Screening crystals of space group R3m by band gap: a guide for beginners

This search asks which of 12 crystals of space group R3m reaches a band gap of 2.64 eV, with a tolerance of 0.20 eV. The calculations use G0W0@PBE in ABINIT and treat the candidates one by one. The structures used here were not relaxed with the same method but had been relaxed beforehand with PBEsol.

For each candidate the mean atomic mass is known in advance, as the following table shows.

```
candidate,mean atomic mass (u)
KBrO3,33.40
CaTiO3,27.19
SrTiO3,36.70
KClO3,24.51
CsGeI3,117.25
CsGeBr3,89.05
PbTiO3,60.61
Si3Sn,50.74
KNbO3,36.00
RbGeI3,107.76
MgTiO3,24.03
CsGeCl3,62.38
```

We can let earlier results guide the search. Among crystals of space group R3m, those with a higher mean atomic mass have mostly shown a smaller band gap.

To get started, we calculate KBrO3 and obtain 6.18 eV. To bring the value down toward the target, we pick a crystal with a higher mean atomic mass, namely CsGeBr3 with 89.05 u. It yields 1.22 eV. Estimate by straight line: mean atomic mass ≈ 73.12 u. Next CsGeCl3 (62.38 u): 2.51 eV. So this is the crystal we were looking for, with a result close enough to 2.64 eV. The search took three runs.